Calculations with PBEsol in the unnamed code were used to find at which pressure the lattice parameter c of TaGaCu4O8 (I-4m2) came to 9.32 Å, within 0.04 Å. Runs were possible only at 0, 2, 4, 6 and 8 GPa.

The search began at 0 GPa, which gave 10.15 Å. The value so far was too high. Since pressure usually shortens the lattice parameters, the next run used 4 GPa, which gave 9.57 Å.

The straight line through the two latest points met the target at about 5.7 GPa. At 6 GPa, the nearest available setting, the result was 9.41 Å. A straight line through the last two runs reached the target at about 7.1 GPa. The nearest available setting was 8 GPa, which gave 9.30 Å. This met the target within the tolerance. In all, four runs were made.